At which biaxial strain in the (001) plane does the volume per atom of Ti2TaAl3Co6 (Pmm2) reach 12.54 Å³, within 0.01 Å³? Calculations with PBEsol in the unnamed code answer this. The settings available for runs are 0, +0.5, +1 and +1.5 %, and no others.

We start at 0 %. The result is 12.39 Å³. So far the result is too low. Since stretching a crystal usually gives it more volume, the next run uses +0.5 %. The result is 12.44 Å³. The last two runs, joined by a straight line, hit the target near +1.50 %. The closest available setting is +1.5 %, which gives 12.54 Å³. This result meets the target. The search stops after three runs.